# SnO (Pmn2_1): minimum direct gap against biaxial strain in the (010) plane

At which biaxial strain in the (010) plane does the minimum direct gap of SnO (Pmn2_1) reach 1.98 eV, within 0.01 eV? Calculations with rVV10 in VASP answer this. Runs are possible only at -3, -2, -1 and 0 %.

We begin at 0 % and get 2.03 eV. The first run sat at an end of the range. Its value was too high. So only the settings on one side are left. We try -1 % next and get 1.98 eV. The value lies within the tolerance, so we stop.